# Searching among crystals of space group P4/mmm for a chosen Fermi velocity

Which of 11 crystals of space group P4/mmm has a Fermi velocity of 7.911 ×10⁵ m/s, within 0.400 ×10⁵ m/s? To answer this, the Fermi velocity of one candidate after another is calculated with LDA in SIESTA 5.4.2. The calculations start from structures that had previously been relaxed with PBE. Each candidate's mean atomic mass, which is already available, is given in the table below.

| candidate | mean atomic mass (u) |
|---|---|
| PdPtSi2 | 89.4 |
| TaWC2 | 97.2 |
| Ti2AlAg | 57.6 |
| InAu | 155.9 |
| Fe2CoNi | 57.3 |
| InAg | 111.3 |
| Fe2PdPt | 103.3 |
| InSn | 116.8 |
| InCu | 89.2 |
| AlPt | 111.0 |
| Al2CoNi | 42.9 |

Previous work on crystals of space group P4/mmm indicates that a higher mean atomic mass usually accompanies a higher Fermi velocity. This relation helps decide which candidate to try next. The first calculation, for InSn, yields a Fermi velocity of 11.107 ×10⁵ m/s. The value is above the target. The next candidate therefore has a lower mean atomic mass: PdPtSi2, at 89.4 u, gives 8.075 ×10⁵ m/s. This crystal meets the requirement, and the search is complete after two runs.